This example shows how to search for the biaxial strain in the (0001) plane that brings the density of ReMoSeS3 (P3m1) to 7.22 g/cm³, within 0.03 g/cm³. Each run is a PBE+D3(BJ) calculation in VASP 6.6.1. Each calculation has to use one of the settings listed here: -3, -1.5, 0, +1.5 and +3 %.

Starting at +1.5 %, we obtain 7.10 g/cm³. With the value currently too low, we can use the fact that stretching a crystal usually lowers its density. This points us to 0 %, which gives 7.22 g/cm³. That is close enough to the target of 7.22 g/cm³, and we can stop.